Finding the thickness of a film with (100) faces at which GeO2 (rutile) reaches a target electron affinity

Calculations with PBE in GPAW 26.7.0 are used to find the thickness of a film with (100) faces at which the electron affinity of GeO2 (rutile) equals 6.24 eV to within 0.02 eV. Only the settings 4.5, 6.7, 9 and 11.2 Å were available for the runs.

Starting at 4.5 Å, the calculation gives 6.07 eV.

Because the opening run already used the outermost setting and came out too low, the search could move in one direction only. The next run used 9 Å, with the result 6.40 eV.

Choosing 6.7 Å, which lies between 4.5 Å and 9 Å, where the target is bracketed, gives 6.25 eV.

The tolerance is satisfied at this point, which concludes the search.